## Picking one of the crystals of space group C2/m by its volume per atom

Which of 12 crystals of space group C2/m has a volume per atom of 10.90 Å³, within 0.30 Å³? The volume per atom is calculated with SevenNet-l3i5 in SevenNet, one candidate at a time. Each candidate's mean atomic mass is known beforehand:

```
candidate  mean atomic mass (u)
Zr3HfN4                   63.52
Ti2TaVC4                  46.96
Ta2CrC3                   74.99
ZnAl4SnO8                 30.00
Sr2MgB2O6                 28.83
CoNiSi4                   38.33
Li2MgGeO4                 21.85
MgAl4SnO8                 27.07
Ni2Ir3                   138.81
PdBi2                    174.79
Y4AsClO4                  53.00
NbAs2                     80.92
```

In previous results for crystals of space group C2/m, the volume per atom is mostly larger when the mean atomic mass is higher. That trend guides which candidate to try.

The first candidate is Ni2Ir3, with a volume per atom of 13.14 Å³. That is above the target, so the next candidate has a lower mean atomic mass: NbAs2, at 80.92 u. It gives 18.49 Å³. Contrary to the rule of thumb, NbAs2 lands further from the target. The mean atomic mass is clearly not all that counts. We continue. Since the value lies above the target, we take MgAl4SnO8, whose mean atomic mass is lower at 27.07 u. Its result is 10.79 Å³. The result is within the tolerance. This is the crystal we were searching for.